## Finding the biaxial strain in the (0001) plane that gives TaWMo2Se8 (P-6m2) a target strain normal to the plane

At which biaxial strain in the (0001) plane does the strain normal to the plane of TaWMo2Se8 (P-6m2) reach -0.660 %, within 0.100 %? We answer this with rev-vdW-DF2 calculations in VASP. We can only run the calculation at the following settings: -3, -1.5, +1.5 and +3 %.

We start at +3 % and obtain -1.256 %. So far the result is too low. We know that a crystal that is stretched in a plane usually gets thinner across it, and this tells us which side to move to. The next setting is -1.5 %, and it gives 0.652 %. Drawing a straight line through the last two points, we expect the target at about +1.6 %. At +1.5 %, the nearest setting we can use, the result is -0.639 %. This matches the target of -0.660 % within the tolerance, so the search stops after three runs.